Goal: find the biaxial strain in the (0001) plane at which the mean nearest-neighbour distance of Al (hcp) reaches 2.80 Å, within 0.01 Å. Calculations with PBE in SIESTA answer this. Calculations are available at -2.4, -1.6, -0.8 and 0 % and at no other settings.

Run one is at 0 % and gives 2.85 Å. Current result too high, and stretching a crystal usually moves its atoms apart, so the search moves to -0.8 %. Result: 2.83 Å. The last change moved toward the target without reaching it, so -2.4 % is next and gives 2.78 Å. A straight line through the last two runs reaches the target at about -1.76 %. The nearest available setting is -1.6 %, which gives 2.81 Å. Target reached within the tolerance after four runs, so no further runs are needed.